For AlInP2 (R3m), the biaxial strain in the (0001) plane is sought at which the mean nearest-neighbour distance comes to 2.3930 Å, with a tolerance of 0.0020 Å. The runs are PBE calculations performed in VASP. Runs can be performed at -4.5, -3, -1.5 and 0 % and at no other settings.

The initial run is made at 0 % and yields 2.4273 Å. The current value is too high. It is known that stretching a crystal usually moves its atoms apart. The search therefore moves to -3 %, which yields 2.4034 Å.

A linear estimate from the last two runs gives about -4.3 %. Since -4.5 % is the nearest available setting, it is used next, yielding 2.3918 Å. The result is within the tolerance, so the search is complete after three runs.